We calculate the mean nearest-neighbour distance of YNbO4 (P2_1/c) with MACE-MPA-0 in MACE 0.3.16 at several values of the biaxial strain in the (001) plane, and stop when it reaches 2.045 Å within 0.001 Å. At present the workflow accepts just the settings -1.2, 0, +1.2 and +2.4 %.

We start at −1.2 % and get 2.032 Å. The current value is too low, and stretching a crystal usually moves its atoms apart. The next run therefore uses 0 % and returns 2.038 Å.

A straight line through the last two runs reaches the target at about +1.4 %. The nearest available setting is +1.2 %, and it gives 2.045 Å. The value is close enough to 2.045 Å, so no further runs follow.